### Strain along [110] under uniaxial stress required for a given transverse strain in TaAl3 (I4/mmm)

The strain along [110] under uniaxial stress giving a transverse strain of -0.12 % ± 0.03 % for TaAl3 (I4/mmm) is sought. Runs are made with r2SCAN in the unnamed plane-wave code. The available settings are limited to -2, -1, +1 and +2 %.

The first run is made at +2 %. Result: -0.26 %. Because a crystal that is stretched in one direction usually shrinks across it, and the value obtained so far is too low, the search was moved to +1 %. This run gave -0.13 %. This falls within the tolerance, so no further settings were tried.